## Identification of a crystal with a prescribed volume per atom among crystals of three elements

A volume per atom of 30.6 Å³, within 0.8 Å³, is sought among 11 crystals of three elements. For this purpose, the candidates are calculated individually with UPET at the PET-OMat-S level.

For all candidates, the mean atomic mass is available beforehand. The values are listed below.

| candidate | mean atomic mass (u) |
|---|---|
| AgAuI2 (R3m) | 140 |
| Al3FeNi4 (Cmmm) | 46 |
| KNa3Ga6 (I4mm) | 53 |
| VSn3S8 (R-3m) | 55 |
| Al2BiSb (P-4m2) | 96 |
| Co2SiGe (P2_1/m) | 55 |
| BeCo2Si (Heusler) | 39 |
| NaSbTe2 (R-3m) | 100 |
| BaZrNi10 (P6/mmm) | 68 |
| TiNbGe2 (Pmmm) | 72 |
| BaNi3O4 (Cmmm) | 47 |

For crystals of three elements, a higher mean atomic mass has been found in earlier results to go mostly with a larger volume per atom, and the selection was guided accordingly.

For Al3FeNi4, the first candidate, the volume per atom is calculated to be 11.9 Å³.

With the result below the target, NaSbTe2 is selected next for its higher mean atomic mass of 100 u. This yields 32.4 Å³.

Based on a straight line through the last two values, the target lies at a mean atomic mass of approximately 95 u. The closest candidate not yet calculated is Al2BiSb, at 96 u, and its result is 31.8 Å³.

With the result above the target, TiNbGe2 is selected next for its lower mean atomic mass of 72 u. This yields 16.7 Å³.

No further candidate was identified. On the basis of the calculated values and the rule applied throughout the search, a mean atomic mass between 72 u and 96 u would be required, and no untried crystal lies in this range. The closest value obtained was 31.8 Å³, for Al2BiSb.